## Adjusting biaxial strain in the (001) plane to bring SnSiO4 (Cmmm) to a target density

For SnSiO4 (Cmmm) I look for the biaxial strain in the (001) plane that brings the density to 5.835 g/cm³, give or take 0.010 g/cm³, using SevenNet-0+D3(BJ) in SevenNet. I can only run the calculations at -1.5, -0.75, 0, +0.75 and +1.5 %.

At 0 % the first run gives 5.785 g/cm³. The last result is too low, and stretching a crystal usually lowers its density. I therefore chose −1.5 % as the next setting. Result: 5.894 g/cm³. A straight line through the last two runs reaches the target at about −0.69 %. The nearest available setting is −0.75 %, which gives 5.840 g/cm³. That is within the tolerance, so I stop here after three runs.